Finding the right work function among films that contain zirconium

The aim here is to find, among 12 films that contain zirconium, one with a work function of 3.43 eV to within 0.04 eV. Each candidate is calculated in turn using PBE in VASP. The mean nearest-neighbour distance of every candidate is already known from earlier calculations. The table below collects these values.

| candidate | crystal structure | film | mean nearest-neighbour distance (Å) |
|---|---|---|---|
| MgZr2TiBi2(100) | Immm | 4.2 Å | 2.96 |
| ZrNiSi2(100) | Pmn2_1 | 5.8 Å | 2.45 |
| ZrNb2N3(10-10) | – | 8 Å, Zr at the surface | 2.18 |
| Zr3CN2(001) | I4/mmm | 7.0 Å | 2.26 |
| ZrHf2TaSi4(100) | – | 11 Å, Ta at the surface | 2.62 |
| ZrSn2(010) | Fddd | 12.1 Å | 2.98 |
| Zr2Ni(101) | I4/mcm | 8.2 Å | 2.62 |
| ZrWN2(11-20) | P-6m2 | 5.5 Å | 2.12 |
| ZrHfN2(010) | C2/m | 4.8 Å | 2.21 |
| ZrInCuBi(100) | P4/nmm | 8.4 Å | 2.79 |
| ZrSiGe(010) | Fdd2 | 11.4 Å | 2.64 |
| ZrHfNi2Sn2(11-20) | R3m | 8.7 Å | 2.56 |

The choice is guided by earlier results for films that contain zirconium: those whose mean nearest-neighbour distance is larger mostly have a work function that is larger.

The search opens with ZrInCuBi(100), and its work function is 3.90 eV. With the result above the target, we try ZrHfNi2Sn2(11-20), whose mean nearest-neighbour distance of 2.56 Å is smaller. Its result is 4.09 eV. Contrary to expectation, ZrHfNi2Sn2(11-20) takes us further from the target. The mean nearest-neighbour distance is evidently not the whole story, and the search continues. With the result above the target, we try ZrHfN2(010), whose mean nearest-neighbour distance of 2.21 Å is smaller. Its result is 3.45 eV. This is the crystal we were looking for, so the search stops here.